# Screening crystals that contain silver by shear modulus

Among 10 crystals that contain silver, one with a shear modulus of 11.17 GPa, within 0.70 GPa, was sought. Candidates were calculated one after another with PET-OMAD-S in UPET. Each candidate's formation energy, as obtained in earlier calculations, is given in the following table.

```
candidate        structure  formation energy (eV/atom)
Cs2InAgBr3Cl3         Cmcm                      -1.337
BaNbAg2Sb4            P4mm                      -0.243
Cs2AgSbI6           P4/mmm                      -0.921
InCuAg2               P3m1                       0.112
MgAgPdSn             F-43m                      -0.421
Ti2CuAg             P4/mmm                      -0.017
HfAgSn               P-62m                      -0.181
LaAg2          cubic Laves                      -0.268
LiAg2            CdI2 type                      -0.101
GaAgSnS4               I-4                      -0.453
```

Among crystals that contain silver, a higher formation energy had mostly gone with a higher shear modulus in earlier results. The search used this as a guide, within crystals that contain silver only.

1. The first candidate was Ti2CuAg, with a calculated shear modulus of 36.12 GPa.
2. Since the value exceeded the target, Cs2InAgBr3Cl3 was chosen for its lower formation energy of -1.337 eV/atom. Its result was 11.53 GPa.

This crystal met the target, so the search stopped here.